Which of these 10 films with (11-20) faces that contain selenium has an electron affinity of 4.2 eV, within 0.1 eV? We calculate the electron affinity one candidate at a time with PBE in VASP 6.6.1.

For each candidate, the band gap is known from calculations done before. The values are:

```
candidate         crystal structure    film  band gap (eV)
MgZn2SeS2(11-20)               P3m1   7.9 Å           2.45
LiGaSe2(11-20)                  R3m  12.2 Å           0.92
BeSe(11-20)                wurtzite  14.6 Å           3.10
GeSnTeSe(11-20)                 R3m   4.2 Å           1.00
Mg3Se2S(11-20)                 P3m1   6.2 Å           2.67
Cd3TeSeS(11-20)                P3m1   4.4 Å           1.98
ZnCdSe2(11-20)                  R3m   8.4 Å           1.54
Pb4SeS3(11-20)                 R-3m   4.3 Å           1.73
Mg4Te3Se(11-20)                P3m1   9.0 Å           2.58
HgCdSe2(11-20)                 P3m1   6.6 Å           1.32
```

For films with (11-20) faces that contain selenium, past results suggest that a smaller electron affinity usually comes with a larger band gap. We pick candidates with that in mind. First up is Mg4Te3Se(11-20), with an electron affinity of 3.3 eV. To bring the value up to the target, we chose a crystal with a smaller band gap, namely HgCdSe2(11-20) at 1.32 eV. The result is 4.4 eV. Drawing a straight line through the two latest results, the target should sit at a band gap of roughly 1.55 eV. Among those left, ZnCdSe2(11-20) is nearest at 1.54 eV. Its result is 4.2 eV. This is the one we were looking for, found after three runs.